## Setting the pressure of Ag2O (Pn-3m) through the choice of uniaxial strain along z

Calculations with PBE in the unnamed code determine at which uniaxial strain along z the pressure of Ag2O (Pn-3m) reaches −1.6 GPa within 0.1 GPa. Computations were restricted to +0.6, +1.2, +1.8, +2.4 and +3 %.

At +1.8 %, the first run yields −1.2 GPa. The value so far is too high. Since stretching a crystal lowers the pressure in it, the next setting is +3 %, which gives −1.9 GPa. A linear estimate from the last two runs puts the target at about +2.49 %. The nearest setting available is +2.4 %, which gives −1.6 GPa. This meets the target within tolerance, which ends the search.